I have 8 crystals with the fcc structure to choose from and want one with a product of resistivity and mean free path of 3.27 ×10⁻¹⁶ Ω m², within 0.20 ×10⁻¹⁶ Ω m². The product of resistivity and mean free path is calculated with SCAN in VASP 6.6.1, candidate by candidate. For each candidate, the volume per atom is known from earlier calculations and is given here.

```
candidate	volume per atom (Å³)
Ca	42.710
Ag	16.943
Pb	30.882
Au	17.080
Al	16.055
Pd	14.758
Rh	13.485
Pt	14.787
```

I choose the next candidate using a trend from earlier results: in crystals with the fcc structure, a larger volume per atom mostly comes with a larger product of resistivity and mean free path.

First I calculate Pd, which gives 4.38 ×10⁻¹⁶ Ω m². Too high, so the next candidate should have a smaller volume per atom. I pick Rh, with 13.485 Å³, which gives 3.26 ×10⁻¹⁶ Ω m². So this is the crystal the search was after, and I stop here.